Question: which of 11 crystals that contain barium has a minimum direct gap of 2.09 eV, within 0.10 eV? Minimum direct gap was calculated one candidate at a time with PBE0 in VASP. Structures were not relaxed at this level but taken from a PBE relaxation. The mean atomic mass of each candidate is already known:

\begin{tabular}{lrr}
\hline
candidate & structure & mean atomic mass (u) \\
\hline
BaSrZr2O6 & P4/mmm & 50.3 \\
BaLa3As3S & P-6m2 & 101.4 \\
Ba6SnPbO2 & Fm-3m & 118.2 \\
BaI2 & Pnma & 130.4 \\
Ba2TiPbO6 & P4/mmm & 62.6 \\
Ba2SrTi3O9 & Pmm2 & 43.3 \\
Ba2ScTaO6 & P4/mmm & 59.7 \\
Ba2TaAlO6 & P4/mmm & 57.9 \\
BaCaTi2O6 & P4/mmm & 36.9 \\
Ba3Ti2SnO9 & P4/mmm & 51.4 \\
BaTiO3 & R3m & 46.6 \\
\hline
\end{tabular}

Among crystals that contain barium, a higher mean atomic mass has mostly gone with a smaller minimum direct gap in earlier results, so the search uses that. The calculated minimum direct gap of BaCaTi2O6, the first candidate, is 4.20 eV. Above target, so the next candidate has a higher mean atomic mass: Ba2TiPbO6 at 62.6 u. It gives 1.78 eV. A straight line through the last two results puts the target at a mean atomic mass of about 59.3 u. The closest remaining candidate is Ba2ScTaO6 (59.7 u), which gives 3.27 eV. Result after three runs: no hit. Based on the values so far and the search rule, the crystal being sought should have a mean atomic mass between 59.7 u and 62.6 u, but none of the untried candidates falls in that range. Closest was Ba2TiPbO6 at 1.78 eV.